## Dependence of the volume per atom of Ge (diamond) on share of Ge replaced by Sn

Target: volume per atom of Ge (diamond) equal to 35.552 Å³ (tolerance 0.600 Å³). Varied: share of Ge replaced by Sn. Method: PET-MAD-S 1.6, UPET. No runs are provided outside the set 0, 25, 62.5, 75 and 100 %.

At 25 %, the first calculation yields 25.992 Å³. The result is too low. A second point at 0 % is needed to establish the direction. It gives 23.005 Å³. Since the last step went the wrong way, 75 % is tried on the other side. Result: 32.287 Å³. Continuing in the same direction, the run at 100 % gives 35.627 Å³. This is within the tolerance, and the search ends.